Which of 11 crystals that contain hafnium has a formation energy of -2.10 eV/atom, within 0.10 eV/atom, is examined here with PBEsol in CP2K 2026.2, the formation energy being calculated for one candidate at a time.

The mean atomic mass is already known for each candidate and is listed in the following table.

```
candidate              mean atomic mass (u)
ZrHfC2 (P4/mmm)                       73.43
HfTiO4 (I4_1md)                       48.39
Hf3Ti2N5 (R-3m)                       70.12
HfCo2MoSi2 (Pmn2_1)                   74.75
ZrHf2GeO8 (Pmm2)                      54.07
ZrHf2TaN4 (R-3m)                      85.65
Hf2TiVSi4 (Pm)                        71.02
Hf2WMoO10 (Pm)                        56.91
HfRuSi (half-Heusler)                102.55
SrHfO3 (I4/mcm)                       62.82
HfTa2MoC4 (Pmm2)                      85.55
```

The choice of candidates was guided by earlier results for crystals that contain hafnium, according to which those with a higher mean atomic mass mostly show a higher formation energy.

Calculation of HfRuSi as the first candidate yields -0.43 eV/atom. To lower the result, a crystal with a lower mean atomic mass is selected: HfTa2MoC4 (85.55 u). Its calculation yields -0.64 eV/atom. The value is too high, and SrHfO3, having a lower mean atomic mass of 62.82 u, is therefore examined. It gives -3.54 eV/atom. From a straight line through the last two points, the target is expected near a mean atomic mass of 74.11 u. Among those remaining, HfCo2MoSi2 (74.75 u) is nearest, and its calculation gives -0.71 eV/atom. The last two results, joined by a straight line, indicate a mean atomic mass of approximately 68.89 u. The candidate closest to this, Hf3Ti2N5 (70.12 u), gives -2.06 eV/atom. The target of -2.10 eV/atom is reached within the tolerance, and the search was completed after five runs with this crystal.